VASP 6.6.1 calculations with PBE+D3(BJ) guide the search. The target is a density of 4.96 g/cm³ for Ga2TeSe (P-6m2), within 0.02 g/cm³. We vary the share of Se replaced by S. Only a fixed set of settings is available: 0, 25, 50, 75 and 100 %.

Run one uses 25 % and yields 5.17 g/cm³. The value is too high. One run does not show which way to go, so we try 50 %. It gives 5.07 g/cm³. The linear estimate from the last two runs is about 78 %. The nearest setting we can use is 75 %. The result is 4.96 g/cm³. This is close enough. We end the search here.